## Selecting from crystals that contain gallium by band gap

This search goes through 13 crystals that contain gallium to find one whose band gap is 0.5 eV, within 0.1 eV. Candidates are run one at a time with PW91 in GPAW 26.7.0. For every candidate, the mean atomic mass is known beforehand and given below.

```
candidate  structure  mean atomic mass (u)
MgZnGa4O8      F-43m                  35.5
ScGa3O6           R3                  35.0
LaYGa2O6         R32                  46.3
Ga6AsN5         P31m                  46.9
Nb6GaSb         Pm-3                  93.6
ScGaAsP         P3m1                  55.1
ScGaN2          P3m1                  35.7
GaAlP2           R3m                  39.7
AlGaSbP         Pmm2                  62.4
Ga6As5N         P31m                  67.2
GaInP2           R3m                  61.6
AlGaSbAs         R3m                  73.3
GaSb        wurtzite                  95.7
```

To choose the next candidate, the workflow relies on earlier results for crystals that contain gallium: in these, a higher mean atomic mass mostly comes with a smaller band gap.

We start with Ga6AsN5, which gives 0.7 eV. Since the value is too high, we pick ScGaAsP, whose mean atomic mass is higher at 55.1 u. The calculation gives 0.9 eV. The result for ScGaAsP does not follow the rule of thumb and moves away from the target. We keep in mind that the mean atomic mass is not the only factor and go on. Since the value is too high, we pick GaInP2, whose mean atomic mass is higher at 61.6 u. The calculation gives 0.5 eV. This crystal therefore meets the target of 0.5 eV, and the search is complete after three runs.